The mean nearest-neighbour distance of ZnSe (P6_222) is to be brought to 2.5443 Å, within 0.0090 Å. The required share of Zn replaced by Cd is found by runs with Stillinger-Weber, done in LAMMPS 22 Jul 2025. Available settings: 0, 33.3, 66.7, 83.3 and 100 %. No other settings can be run.

First, 33.3 % is tried. It gives 2.5809 Å. Too high a value is obtained. One run does not show the direction. A second run is therefore made at 83.3 %, with 2.6610 Å.

By a linear estimate, about 10 % is needed. This is rounded to 0 %. There, 2.5437 Å is obtained. The target of 2.5443 Å is therefore reached within the tolerance. The search stops here.